### Which of the crystals of three elements has the wanted density

We want a crystal with a density of 8.04 g/cm³, to within 0.20 g/cm³, from a list of 12 crystals of three elements. The calculations, with PET-OMat-S in UPET, go one candidate at a time.

Each candidate comes with a known mean atomic mass, as listed here.

| candidate | structure | mean atomic mass (u) |
|---|---|---|
| In2Ag3Sn2 | C2/m | 112.95 |
| AlCoCu2 | R-3m | 53.25 |
| W2TeO9 | Cm | 53.27 |
| Sn2PbC3 | P3m1 | 80.11 |
| Fe2NiSn | Ama2 | 72.27 |
| TaFeSb | half-Heusler | 119.52 |
| Fe3Co5B4 | Amm2 | 42.12 |
| GaNi4Ge3 | Im-3m | 65.30 |
| Ca3SeS2 | P-6m2 | 43.89 |
| Al2GaP3 | Cmc2_1 | 36.10 |
| Lu2CdSe4 | spinel | 111.18 |
| MnAg2Si | Heusler | 74.69 |

The choice of candidates is guided by what earlier results show for crystals of three elements: a higher mean atomic mass usually comes with a higher density.

First in line is W2TeO9, with a result of 5.75 g/cm³. The last result lies below the target, which calls for a higher mean atomic mass. The candidate Sn2PbC3, at 80.11 u, yields 7.72 g/cm³. Too low, so we move to a higher mean atomic mass. The choice is Lu2CdSe4, whose mean atomic mass is 111.18 u, and its result is 6.55 g/cm³. Contrary to what the mean atomic mass suggested, Lu2CdSe4 takes the result further from the target. The rule of thumb has its limits, and we carry on. To bring the value up toward the target, we take TaFeSb, with a higher mean atomic mass of 119.52 u. Its result is 11.29 g/cm³. A straight line through the last two results puts the target at a mean atomic mass of about 113.80 u. Of the candidates left, In2Ag3Sn2 comes nearest (112.95 u), and it gives 8.12 g/cm³. That result lies within the tolerance, which makes this crystal the one being sought. The search ends after five runs.